The aim of this numerical experiment is to find the strain along [1-100] under uniaxial stress at which the volume per atom of Mo2SeS3 (P3m1) reaches 17.71 Å³, within 0.02 Å³, using LDA calculations in CP2K 2026.2. The setup permits computations at 0, +1.2, +2.4 and +3.6 %, and no further settings are included in the series.

The first run, at 0 %, gives 17.57 Å³. As the current result is too low and stretching a crystal usually gives it more volume, the search continues on the side this indicates, with +2.4 %. That run gives 17.83 Å³. From a straight line through the last two points, the target should lie at about +1.3 %. The closest setting that can be used is +1.2 %, which yields 17.70 Å³. With this value inside the tolerance, the search is complete after three runs.